**Finding a wanted Fermi velocity among crystals that contain platinum**

Among 13 crystals that contain platinum, I wanted to find one with a Fermi velocity of 4.529 ×10⁵ m/s, allowing 0.200 ×10⁵ m/s. Rather than calculating all of them, I computed the Fermi velocity with WC in Elk for one candidate after another. The atomic positions and cell shapes are those obtained by an earlier relaxation with r2SCAN. I list here the mean atomic mass of the candidates, a quantity already available for all of them.

| candidate | mean atomic mass (u) |
|---|---|
| Pt3W (I4/mmm) | 192 |
| Ga2Pt (antifluorite) | 112 |
| ScPt2Sn (Heusler) | 138 |
| PtSn2 (fluorite) | 144 |
| Pt3Mo (I4/mmm) | 170 |
| AgPt (R-3m) | 151 |
| Pt3Re (I4/mmm) | 193 |
| TaPt (P4/mmm) | 188 |
| Pt3Sn (Cu3Au type) | 176 |
| AuPt (R-3m) | 196 |
| CoPtW2 (Pmm2) | 155 |
| In2Pt (antifluorite) | 142 |
| ScInPt2 (Heusler) | 137 |

My choice is guided by earlier results for crystals that contain platinum, in which those with a higher mean atomic mass mostly show a lower Fermi velocity. The first candidate is ScInPt2, with a Fermi velocity of 7.436 ×10⁵ m/s. Too high. The next choice is therefore Pt3Mo, with a higher mean atomic mass of 170 u. Its result is 4.255 ×10⁵ m/s. As the value is too low, I went on to CoPtW2, whose mean atomic mass of 155 u is lower. The calculation gives 4.439 ×10⁵ m/s. With this, I have found the crystal sought. The search took three runs.